Which of 11 crystals that contain tantalum has a formation energy of −0.6573 eV/atom, within 0.0900 eV/atom? The formation energy is calculated with HSE06 in the unnamed code, one candidate at a time. From earlier calculations we already know the volume per atom of every candidate. These values are collected in the following table.

| candidate | volume per atom (Å³) |
|---|---|
| TaNbCN (R3m) | 10.873 |
| Mg2TaO3 (Immm) | 9.867 |
| Ti3Ta3SiGe2 (P-62m) | 15.936 |
| Ta3Rh (Pm-3n) | 16.881 |
| Ta2V2CN (P3m1) | 12.011 |
| Ba2YTaO6 (C2/m) | 15.001 |
| TaVGe (I4/mmm) | 15.994 |
| TaPd (CsCl type) | 16.538 |
| TaMoAs4 (P2/m) | 17.182 |
| ScTaPb2O6 (Fm-3m) | 13.396 |
| TaNb2W5 (I4/mmm) | 16.422 |

We can be guided by a trend seen before in crystals that contain tantalum: those with a larger volume per atom mostly have a higher formation energy.

We start with Ba2YTaO6. The calculation gives −3.2955 eV/atom.

This is too low, so we turn to a crystal with a larger volume per atom: Ta3Rh, with 16.881 Å³. It gives −0.4442 eV/atom.

A straight line through the last two results puts the target at a volume per atom of about 16.740 Å³. Of the remaining crystals, TaPd comes nearest (16.538 Å³), and it gives −0.0305 eV/atom.

This goes against our rule of thumb: TaPd lies further from the target. Clearly the volume per atom does not decide everything, and the search goes on. Since the value is too high, we look for a smaller volume per atom. Ti3Ta3SiGe2, at 15.936 Å³, gives −0.6321 eV/atom.

Since this crystal meets the target, the search is finished after four runs.